The task is to find, among 14 films with (0001) faces, one with a work function of 4.803 eV, give or take 0.060 eV. Candidates are calculated one by one with PBEsol in VASP 6.6.1. For each candidate, the mean nearest-neighbour distance has already been calculated. Those values are as follows.

```
candidate,crystal structure,film,mean nearest-neighbour distance (Å)
Cu6RhSn(0001),–,"8 Å, Rh at the surface",2.5616
GaFe3(0001),P6_3/mmc,4.1 Å,2.4139
Co3Mo(0001),P6_3/mmc,8.1 Å,2.4252
Zr(0001),P6/mmm,11.4 Å,2.9521
CoIr2(0001),CdI2 type,12.7 Å,2.5402
HfTi3(0001),–,"9 Å, Hf at the surface",2.7510
Mo2As2O(0001),R-3m,6.3 Å,2.0933
InC(0001),P6_3/mmc,5.0 Å,2.2165
Zr3Ti2(0001),–,"13 Å, Ti at the surface",2.9411
PrY2(0001),–,"8 Å, Y at the surface",3.1141
VGaSb(0001),P3_112,11.6 Å,2.6622
AlIn2Ni2(0001),–,"10 Å, Al at the surface",2.5122
Co2Ru(0001),CdI2 type,12.2 Å,2.4730
NiPtRh(0001),–,"13 Å, Rh at the surface",2.5361
```

Previous results for films with (0001) faces suggest a useful rule: where the mean nearest-neighbour distance is larger, the work function is mostly smaller. The search makes use of this.

The first candidate is InC(0001), with a work function of 4.498 eV. That is too low, so the next candidate should have a smaller mean nearest-neighbour distance: Mo2As2O(0001), with 2.0933 Å. It gives 4.819 eV. This crystal is the one the search set out to find.